Which strain along [001] under uniaxial stress gives SiO2 (rutile) a birefringence of 0.022, within 0.002? Runs with PBEsol in Quantum ESPRESSO are carried out until this is settled. The calculations use structures that had previously been relaxed with PBE. Only the settings -3, -1.5, 0, +1.5 and +3 % can be used in the calculations.

The first run, at 0 %, gives 0.048. The value is above the target, and one run alone does not indicate the direction of change. A second run at +3 % gives 0.071. The last two runs suggest, by a linear estimate, a setting of about -3.4 %. The closest one available is -3 %, and it yields 0.021. This agrees with the target of 0.022 within the tolerance, which concludes the search after three runs.

All of the runs discussed so far are collected in the following table, in the order of execution.

```json
[
  {"strain (%)": 0, "birefringence, extraordinary less ordinary index": 0.048},
  {"strain (%)": 3, "birefringence, extraordinary less ordinary index": 0.071},
  {"strain (%)": -3, "birefringence, extraordinary less ordinary index": 0.021}
]
```